The task is to find, among 13 zinc-doped crystals, one with a substitution energy of 2.9 eV to within 0.2 eV. I run PBEsol in VASP 6.6.1 for one candidate after another.

I list below the known distance to the site's neighbours of the candidates, as obtained in earlier calculations.

```
candidate    crystal structure                      defect  mean distance to neighbours (Å)
Li5Al4                   P-3m1  Zn-doped, cell of 36 atoms                             2.87
VAlFe2                 Heusler  Zn-doped, cell of 32 atoms                             2.49
GaAl3As4                 P-43m  Zn-doped, cell of 32 atoms                             2.44
Ca2LiTl                Heusler  Zn-doped, cell of 32 atoms                             3.25
GaAl3N4                  P-43m  Zn-doped, cell of 32 atoms                             2.00
BP                 zinc blende  Zn-doped, cell of 54 atoms                             2.17
AlCuGeSe4                  I-4  Zn-doped, cell of 35 atoms                             2.44
Fe2As                   P4/nmm  Zn-doped, cell of 24 atoms                             2.53
AlCu                      R-3m  Zn-doped, cell of 32 atoms                             2.66
In2AsP                     R3m  Zn-doped, cell of 28 atoms                             2.42
Ti3Al8Mo                  Imm2  Zn-doped, cell of 24 atoms                             2.78
Al3GaB2N6                   Cm  Zn-doped, cell of 36 atoms                             1.96
Sc3Ta3Al2N2               Amm2  Zn-doped, cell of 30 atoms                             2.94
```

The choice follows what earlier results show for zinc-doped crystals, namely that the substitution energy tends to fall as the distance to the site's neighbours rises.

1. First I calculate Zn-doped AlCu and get 0.2 eV.
2. That is too low, so I take a crystal with a smaller distance to the site's neighbours next: Zn-doped Al3GaB2N6, whose distance to the site's neighbours is 1.96 Å. It gives 4.2 eV.
3. Drawing a straight line through the last two points, I expect the target near a distance to the site's neighbours of 2.19 Å. I take Zn-doped BP, at 2.17 Å the nearest one left, and get 2.9 eV.

The result lies within the tolerance, so this crystal is the one sought.